Searching among crystals that contain bismuth for a prescribed minimum direct gap

Among 8 crystals that contain bismuth, we look for one whose minimum direct gap comes to 3.23 eV within 0.07 eV, calculating the minimum direct gap with RPBE in SIESTA for one candidate after another. Before these calculations were made, the structures had been relaxed with a different method, PBEsol. What is known in advance is the mean atomic mass of each candidate, set out below.

| candidate | structure | mean atomic mass (u) |
|---|---|---|
| Sr2AlBiO6 | Fm-3m | 51 |
| ScAlBi2O6 | R3 | 59 |
| Na6BiSbO8 | P2 | 37 |
| In3BiO6 | R3 | 65 |
| Al2GaBiO6 | Pm | 43 |
| Li2NbBiO6 | R3 | 41 |
| ScGaBi2O6 | R3 | 63 |
| Li2BiSbO6 | R3 | 44 |

Previous calculations on crystals that contain bismuth indicate that the minimum direct gap is mostly larger where the mean atomic mass is higher. This relation, limited to crystals that contain bismuth, is used to choose the next candidate.

Taking Li2BiSbO6 as the first candidate, we obtain a minimum direct gap of 1.94 eV. To raise the result, a crystal with a higher mean atomic mass is chosen, namely ScAlBi2O6 at 59 u, and it yields 3.06 eV. Taking the last two results as lying on a straight line, one expects the target near a mean atomic mass of 61 u. We therefore calculate ScGaBi2O6, whose mean atomic mass of 63 u is the closest left, and obtain 3.22 eV. That agrees with 3.23 eV within the tolerance, so this crystal is the one we were looking for.